We want the biaxial strain in the (10-10) plane that brings the mean nearest-neighbour distance of Y2Sc3N5 (R-3m) to 2.2693 Å, give or take 0.0020 Å. Calculations with PBEsol, run in VASP, are used to find it. Runs can only be done at -2.25, -1.5, -0.75 and 0 %. Nothing in between is available.

The first run, at 0 %, gives 2.2976 Å. Current result too high. Physically, stretching a crystal usually moves its atoms apart. That points towards -1.5 %, which returns 2.2704 Å. Inside the tolerance, so no further runs are needed. Two runs in all.